One by one, 15 crystals of three elements can be calculated with PBEsol in GPAW. The question is which of them has a formation energy of -0.61 eV/atom, within 0.10 eV/atom. Earlier calculations supply one number per candidate, the mean nearest-neighbour distance:

| candidate | structure | mean nearest-neighbour distance (Å) |
|---|---|---|
| NiPtS2 | P-3m1 | 2.42 |
| CuPTe2 | R-3m | 2.73 |
| Ca3SeO2 | I4/mmm | 2.38 |
| ScZnSi | P-6m2 | 2.55 |
| Hf3SiSe8 | C2/m | 2.55 |
| Hf3NbO8 | P-4m2 | 2.07 |
| InCuSn | P4mm | 2.88 |
| Cd2Pb3Se5 | C2/m | 2.83 |
| Ta6Si2Ge | P-62m | 2.62 |
| Ti4CN | I-4m2 | 2.06 |
| ZrSO | P-4m2 | 2.19 |
| TiVGe | P-62m | 2.54 |
| NbV2C | Cmcm | 2.23 |
| TaRuN2 | P-6m2 | 2.17 |
| InAsS2 | P-6m2 | 2.58 |

Among crystals of three elements, a larger mean nearest-neighbour distance has mostly gone with a higher formation energy in earlier results, and the search uses this to pick candidates.

The first candidate is Ta6Si2Ge, with a formation energy of -0.38 eV/atom.

That is too high, so the next candidate should have a smaller mean nearest-neighbour distance: ScZnSi, at 2.55 Å. It gives -0.58 eV/atom.

That matches the target of -0.61 eV/atom within the tolerance, so the search ends with this crystal.